Here the density of CoPtO2 (R-3m) should come out at 12.092 g/cm³, within 0.020 g/cm³. The unknown is the biaxial strain in the (0001) plane. We search for it with PET-MAD-S 1.6 runs in UPET. We can only run the calculations at -2.25, -1.5, -0.75 and 0 %.

At -0.75 %, the starting point, the value is 11.798 g/cm³.

The current value is too low. It is known that stretching a crystal usually lowers its density. This points towards -2.25 %, which gives 12.084 g/cm³. That lies within the tolerance. The search is complete after two runs.